## Finding the biaxial strain in the (001) plane that gives V3C2F (P-4m2) its wanted volume per atom

Calculations with PBE in VASP 6.6.1 tell us at which biaxial strain in the (001) plane the volume per atom of V3C2F (P-4m2) equals 10.228 Å³ within 0.030 Å³. The available runs use -2.4, -1.2, 0, +1.2 and +2.4 %, and nothing lies in between.

The search begins at 0 %, which gives 10.392 Å³.

So far the value is too high. We know that stretching a crystal usually gives it more volume. This points to −1.2 % as the next setting, and it yields 10.236 Å³. The search ends here, since the result matches 10.228 Å³ within the tolerance.